**Matching a required defect formation energy within lanthanum vacancies**

The target is a defect formation energy of 2.772 eV, with a tolerance of 0.400 eV, among 10 lanthanum vacancies. Each candidate is calculated separately with PET-OMat-S in UPET 0.3.1.

For each candidate, the outward shift of the neighbours from earlier calculations is as follows.

```
candidate,crystal structure,defect,mean outward shift of neighbours (Å)
La4Mg3Zn,Im-3m,"La vacancy, cell of 31 atoms",-0.05
La2MgNi2,P4/mbm,"La vacancy, cell of 29 atoms",0.09
LaYCuO4,I4mm,"La vacancy, cell of 34 atoms",0.11
LaCuSeO,P4/nmm,"La vacancy, cell of 31 atoms",0.24
LaCI,–,"La vacancy, sheet, cell of 23 atoms",0.18
LaMnSi2,Cmcm,"La vacancy, cell of 31 atoms",-0.03
LaCu2Ge2,I4/mmm,"La vacancy, cell of 24 atoms",-0.01
LaAl2Ge2,P-3m1,"La vacancy, −1.5% biaxial strain in the (0001) plane, cell of 44 atoms",-0.08
La2C3,I-43d,"La vacancy, cell of 39 atoms",0.22
LaGaO3,R-3c,"La vacancy, cell of 29 atoms",0.22
```

For lanthanum vacancies, earlier results link a larger outward shift of the neighbours to a higher defect formation energy in most cases. This is used to pick the next candidate.

For the La vacancy in LaCI, the first candidate, the result is 4.104 eV. That is too high, so the next pick has a smaller outward shift of the neighbours: the La vacancy in LaYCuO4, with 0.11 Å. It gives 12.102 eV. The value for the La vacancy in LaYCuO4 went away from the target despite its outward shift of the neighbours, so that property alone does not settle it. The search goes on from here. To bring the value down, the next candidate has a smaller outward shift of the neighbours: the La vacancy in LaAl2Ge2 (-0.08 Å). The result is 2.728 eV. That matches the target within the tolerance, so the search stops with this crystal.